# Screening crystals that contain bromine for a target Debye temperature

The task is to find, among 11 crystals that contain bromine, one whose Debye temperature is 169.67 K, within 3.00 K. I calculate candidates one by one with PET-OMAD-S in UPET.

For each candidate, the mean atomic mass is already known. The table gives it.

```
candidate,structure,mean atomic mass (u)
Cs2AgAsBr6,Fm-3m,92.80
K4Br3Cl,Pm-3m,53.94
K4H3Br,Pm-3m,29.91
Cs2Ag2Br3Cl3,Fmm2,82.76
KBr,rock salt,59.50
Pb4IBr7,Cm,126.25
Li3AgBr4,Pm-3m,56.04
Ag5Br2Cl3,Immm,80.55
Rb4BrF3,Pm-3m,59.85
CsCdIBr2,P4/mmm,106.41
MgSn2Br6,P-31m,82.35
```

For crystals that contain bromine, earlier results show the Debye temperature mostly falling as the mean atomic mass rises. I use this to pick the next candidate.

1. Ag5Br2Cl3 goes first, at 144.39 K.
2. Too low, so I move to a lower mean atomic mass. KBr has 59.50 u and comes out at 169.06 K.

That is within the tolerance, so this is the crystal the search was for.